Among 10 crystals that contain antimony, one with a band gap of 0.366 eV, within 0.010 eV, is sought. The band gap is calculated for one candidate at a time at the vdW-DF2 level with SIESTA 5.4.2. The crystal structures had been relaxed beforehand with rev-vdW-DF2.

The table below lists the previously known mean atomic mass of each candidate.

```
candidate,mean atomic mass (u)
Ti2SbP2 (P6_3/mmc),56
W2SbP2 (P6_3/mmc),110
GeSb2Te4 (R3m),118
ScGe2SbTe5 (P3m1),106
SnBiSbTe4 (C2/m),137
SnSb2Te4 (R-3m),125
ScSnSbTe4 (R3m),114
GaGe2SbTe5 (P3m1),108
Cr2SbP2 (P6_3/mmc),58
Mn2SbP2 (P6_3/mmc),59
```

In previous results for crystals that contain antimony, the mean atomic mass and the band gap tend to rise together, so a higher mean atomic mass is taken to indicate a larger band gap when candidates are selected.

The search begins with ScSnSbTe4, for which a band gap of 0.422 eV is calculated.

As the result is too high, ScGe2SbTe5 is calculated next, its mean atomic mass of 106 u being lower. It yields 0.364 eV.

The target of 0.366 eV is thus met by this crystal, and no further candidates were examined.